Density of TiO2 (Fd-3m) as a function of share of Ti replaced by Ge

Below, the share of Ti replaced by Ge is varied for TiO2 (Fd-3m) until its density lies within 0.050 g/cm³ of 2.279 g/cm³. The calculations were done in UPET with PET-OMAD-S. Keep in mind that runs exist for 0, 25, 50, 75 and 100 % only.

A first calculation at 100 % yields 2.773 g/cm³. With the first run at the edge of the range and its value too high, there is just one direction left. We continue with 50 % and obtain 2.261 g/cm³. Since this is within the tolerance, the search is complete. For an exact value of 2.279 g/cm³, interpolation between the runs gives about 51.8 %.